Finding the strain along [100] under uniaxial stress that gives Sn2SeS3 (Imm2) a chosen minimum direct gap

This section finds the strain along [100] under uniaxial stress at which the minimum direct gap of Sn2SeS3 (Imm2) comes to 0.902 eV, within 0.010 eV, using calculations with vdW-DF in SIESTA. The calculations start from structures that had already been relaxed with r2SCAN. Calculations are available only at -2.4, -1.2, 0, +1.2 and +2.4 %.

A first run at 0 % yields 0.814 eV. Too low so far. A second run at +1.2 % is needed to see which way to go, and it gives 0.897 eV. This meets the target of 0.902 eV within the tolerance, which ends the search.